Calculations with EAM in LAMMPS 22 Jul 2025 tell us at which share of Ni replaced by Cu the lattice parameter c of FeNi (P4/mmm) equals 3.5969 Å within 0.0007 Å. Only the settings 0, 6.25, 12.5 and 25 % are available for a run, and the search stays within them.

Starting at 6.25 %, we find 3.5997 Å. This is too high, and a single run does not show which way to go. A second run at 25 % gives 3.6096 Å.

A straight line through the last two runs reaches the target at about 0.9 %. The nearest available setting is 0 %, and it gives 3.5964 Å. That is close enough to the target of 3.5969 Å, and the search ends here.